Here the task is to find, among 15 crystals that contain caesium, a crystal with a band gap of 3.30 eV, within 0.30 eV. The band gap is calculated in SIESTA 5.4.2 with WC, candidate by candidate. The candidates and their known mean atomic masses are as follows.

```
candidate	structure	mean atomic mass (u)
CsPbF3	cubic perovskite	79.42
CsSnCl3	cubic perovskite	71.59
Cs2LiGaI6	P4/mmm	110.39
Cs2ScCuBr6	P4/mmm	85.37
Cs2CuSbBr6	P4/mmm	93.05
CsSnI3	cubic perovskite	126.46
Cs2LiInCl6	Fm-3m	60.03
CsSnF3	cubic perovskite	61.72
Cs2KGaCl6	F-43m	58.73
CsSnBr3	cubic perovskite	98.27
CsH	rock salt	66.96
CsCdF3	cubic perovskite	60.46
CsRbBi2F8	P2/m	65.69
CsSrF3	cubic perovskite	55.50
CsCaF3	cubic perovskite	46.00
```

Earlier results for crystals that contain caesium show that those with a higher mean atomic mass mostly have a smaller band gap. This relation guides the choice among the candidates.

CsCaF3 is taken first, with a result of 7.21 eV. The value exceeds the target, so the search moves to a higher mean atomic mass, taking Cs2ScCuBr6 (85.37 u). Its result is 0.00 eV. By a linear estimate, a mean atomic mass of about 67.35 u should meet the target. Among the remaining crystals, CsH lies nearest with 66.96 u. Its result is 2.19 eV. A straight line through the last two results puts the target at a mean atomic mass of about 57.63 u. Among the crystals left, Cs2KGaCl6 comes nearest, with 58.73 u, and it gives 3.68 eV. A linear estimate from the last two results places the target near a mean atomic mass of 60.83 u. The closest remaining candidate is CsCdF3, at 60.46 u, which yields 3.30 eV. The result agrees with 3.30 eV within the tolerance, which identifies this crystal as the one sought.